### Finding the biaxial strain in the (001) plane that gives GdN (rock salt) the right mean nearest-neighbour distance

Calculations with PET-OMat-S in UPET are used to track down the biaxial strain in the (001) plane at which the mean nearest-neighbour distance of GdN (rock salt) comes to 2.3830 Å, allowing a margin of 0.0060 Å. Because runs can only be performed at -4.5, -3, -1.5 and 0 %, the question comes down to choosing among these settings.

To begin with, a run at −1.5 % gives 2.4575 Å. So far the result is too high. Physics offers a guide here: stretching a crystal usually moves its atoms apart. Following that hint, the next run uses −4.5 % and yields 2.3826 Å. This is within the tolerance of the target value, so no further runs are needed.